The question considered is which share of Sn replaced by Ag brings the mean nearest-neighbour distance of In2AuSn2 (I4mm) to 3.0702 Å, with a tolerance of 0.0100 Å. It is answered by PET-OMAD-S calculations in UPET. Results exist for the settings 0, 25, 50, 75 and 100 % only. Intermediate settings were not computed.

Starting at 0 %, the value obtained is 3.0994 Å. The search began at the end of the range of settings. That result exceeded the target, which leaves settings in only one direction. Accordingly, 50 % followed, with a result of 2.9730 Å. The results at 0 % and 50 % bracket the target. A run at the intermediate setting 25 % gives 3.0271 Å. For this entry no available setting is accepted. The target, 3.0702 Å, falls between the results at 0 % and 25 %, two neighbouring settings, and neither is within the tolerance. The closest value, 3.0994 Å, comes from 0 %. On a straight line between the two results the target corresponds to about 10 %.